Among 8 crystals that contain rubidium, the task is to find a crystal whose electronic permittivity is 3.533 to within 0.100. The electronic permittivity is calculated with PBEsol, in VASP, candidate by candidate. Earlier calculations give the following minimum direct gap for each candidate.

<table>
<tr><th>candidate</th><th>structure</th><th>minimum direct gap (eV)</th></tr>
<tr><td>RbYTe2</td><td>R-3m</td><td>2.0</td></tr>
<tr><td>RbZnF3</td><td>cubic perovskite</td><td>5.1</td></tr>
<tr><td>RbI</td><td>rock salt</td><td>3.8</td></tr>
<tr><td>RbKS3</td><td>Cmc2_1</td><td>1.4</td></tr>
<tr><td>Rb2InAgF6</td><td>Fm-3m</td><td>1.5</td></tr>
<tr><td>Rb2Se</td><td>antifluorite</td><td>2.2</td></tr>
<tr><td>Rb2S</td><td>antifluorite</td><td>2.4</td></tr>
<tr><td>RbAg2PS4</td><td>I-42m</td><td>1.7</td></tr>
</table>

For crystals that contain rubidium, earlier data link a larger minimum direct gap to a lower electronic permittivity in most cases, and this steers the selection.

Starting with Rb2S, the calculated electronic permittivity is 3.267.

That is too low. The next candidate has a smaller minimum direct gap: Rb2Se (2.2 eV), which gives 3.408.

The last result is too low, so a crystal with a smaller minimum direct gap comes next: RbYTe2, at 2.0 eV. It gives 6.809.

Search closed without a match. On the results so far and the rule guiding the search, the wanted crystal should have a minimum direct gap between 2.0 eV and 2.2 eV, but none of the untried candidates falls within that range. The nearest result was that of Rb2Se, at 3.408.